Our target is a density of 9.367 g/cm³ for Bi2SeO2 (I4/mmm), with a tolerance of 0.020 g/cm³. The quantity to vary is the biaxial strain in the (110) plane. Calculations are done with PET-OMAD-S in UPET 0.3.1. The allowed settings are 0, +1.2, +2.4 and +3.6 %, and no others.

The first run is at 0 %. It gives 9.662 g/cm³.
Physics helps here: stretching a crystal usually lowers its density. The current value is too high. So we move to +1.2 %. Its result is 9.514 g/cm³.
A linear estimate from the last two runs gives about +2.4 %. The nearest setting we can use is +2.4 %. There the value is 9.361 g/cm³.
The result agrees with the target 9.367 g/cm³ within the tolerance. We stop after three runs.

The table that follows repeats each run described above. The runs are given in the order in which they were made.

| strain (%) | density (g/cm³) |
|---|---|
| 0 | 9.662 |
| 1.2 | 9.514 |
| 2.4 | 9.361 |